# Tuning the transverse strain of ZrSe2 (CdI2 type) through the strain along [1-100] under uniaxial stress

Here is our question. At which strain along [1-100] under uniaxial stress does the transverse strain of ZrSe2 (CdI2 type) reach 0.292 %, within 0.030 %? We answer it with PBE+D3(BJ) calculations in GPAW. Only the following settings can be chosen for a run: -2, -1, +1 and +2 %.

We begin at +1 %. The first run gives -0.177 %. The current value is too low. Here the physics helps, since a crystal that is stretched in one direction usually shrinks across it. The next setting is therefore -2 %. It gives 0.311 %. That is what we wanted. The target of 0.292 % is reached within the tolerance, and the search ends after two runs. We can also estimate the exact setting. Interpolating between the runs, exactly 0.292 % is reached at about -1.88 %.